To identify a crystal with a density of 6.246 g/cm³ (tolerance 0.300 g/cm³) among 12 crystals of space group P6_3/mmc that contain carbon, PBE calculations were run in VASP for one candidate at a time.

Known values of the mean atomic mass for all candidates were as follows.

| candidate | mean atomic mass (u) |
|---|---|
| Nb3C | 73 |
| ZrC | 52 |
| OsC2 | 71 |
| TiC3 | 21 |
| SbC2 | 49 |
| PC2 | 18 |
| Al3C | 23 |
| Er3RuC | 123 |
| ZnC3 | 25 |
| P3C | 26 |
| Si2C3 | 18 |
| KC | 26 |

Candidates were selected using the trend found earlier for crystals of space group P6_3/mmc that contain carbon: a higher mean atomic mass mostly came with a higher density. A first calculation for Nb3C yielded a density of 8.194 g/cm³. As the last result was too high, the search moved to a lower mean atomic mass and took ZrC (52 u), giving 6.349 g/cm³. This value agreed with the target of 6.246 g/cm³ within the tolerance, and the crystal was taken as the one sought.